Which biaxial strain in the (0001) plane gives MgSiO3 (R3c) the right minimum optical phonon frequency

At which biaxial strain in the (0001) plane does MgSiO3 (R3c) reach a minimum optical phonon frequency of 282 cm⁻¹, within 2 cm⁻¹? We answer that by running PBE calculations in VASP 6.6.1. We can only run it at -2.4, -1.2, 0, +1.2 and +2.4 %, so those are the settings to pick from.

At 0 %, the result is 271 cm⁻¹.

The value is below the target, but one run doesn't tell us which way to move. At +2.4 % we get 251 cm⁻¹.

From a straight line through the last two runs, the target should be around -1.3 %. We run at -1.2 %, the nearest available setting, and get 281 cm⁻¹.

So we're within the tolerance, and that ends the search.

For reference, this is the full list of runs, kept in the order we ran them.

```json
[
  {"strain (%)": 0, "min. optical phonon at Γ (cm⁻¹)": 271},
  {"strain (%)": 2.4, "min. optical phonon at Γ (cm⁻¹)": 251},
  {"strain (%)": -1.2, "min. optical phonon at Γ (cm⁻¹)": 281}
]
```